# The maximum zone-centre phonon frequency without LO shift of crystals of space group F-43m that contain oxygen and the search for a target value

Among 8 crystals of space group F-43m that contain oxygen, the one with a maximum zone-centre phonon frequency without LO shift of 1053 cm⁻¹, within 10 cm⁻¹, is sought. The maximum zone-centre phonon frequency without LO shift is calculated for one candidate at a time, with PBEsol in Quantum ESPRESSO 7.5. Earlier calculations give the following values of mean nearest-neighbour distance for the candidates.

```
candidate   mean nearest-neighbour distance (Å)
HfSiO4                                    1.677
ZrSiO4                                    1.681
BaTeO4                                    2.073
Li6AsClO5                                 1.931
KCaZrTaO6                                 2.158
SrLiZrNbO6                                2.157
BeMoO4                                    1.639
TiSiO4                                    1.654
```

Among crystals of space group F-43m that contain oxygen, a larger mean nearest-neighbour distance has mostly been found together with a lower maximum zone-centre phonon frequency without LO shift. The choice of candidates is guided by this.

1. The first choice is Li6AsClO5, with a result of 813 cm⁻¹.
2. Too low a value is found. Next comes BeMoO4, whose mean nearest-neighbour distance is smaller, at 1.639 Å. The result is 1047 cm⁻¹.

This crystal meets the requirement. The search is finished after two runs.